Which of 12 crystals of space group P4mm that contain chlorine has a mean nearest-neighbour distance of 2.7192 Å, within 0.0200 Å? To answer this, the mean nearest-neighbour distance of one candidate after another is calculated with PBE+D3(BJ) in VASP.

For all candidates, the mean atomic mass is known in advance, as shown below.

```
candidate   mean atomic mass (u)
GaCuCl2F2                   40.4
ScCuCl2F2                   36.2
Fe4AsPCl2                   50.0
Ba2AlAuCl8                  65.2
LuScCl2O2                   53.8
CeBiSe2Cl2                  96.3
Ba2GaAuCl8                  68.7
PrBiTe2Cl2                 112.7
InCuCl2F2                   47.9
Ba2ScAuCl8                  66.7
Ca2H2BrCl                   32.9
Au2ICl                     139.1
```

The search is guided by a trend seen in earlier results for crystals of space group P4mm that contain chlorine, where a higher mean atomic mass mostly comes with a larger mean nearest-neighbour distance.

The first calculation, for ScCuCl2F2, yields a mean nearest-neighbour distance of 2.2470 Å.

The value is below the target. The next candidate therefore has a higher mean atomic mass: CeBiSe2Cl2, at 96.3 u, gives 2.8225 Å.

As the result exceeds the target, we turn to a crystal with a lower mean atomic mass, namely Ba2GaAuCl8 (68.7 u), which yields 2.6704 Å.

No untried candidate has a mean atomic mass between 68.7 u and 96.3 u, which is the range that the results and the search rule point to. The nearest value found was 2.6704 Å, for Ba2GaAuCl8. For this reason the search is closed without a match.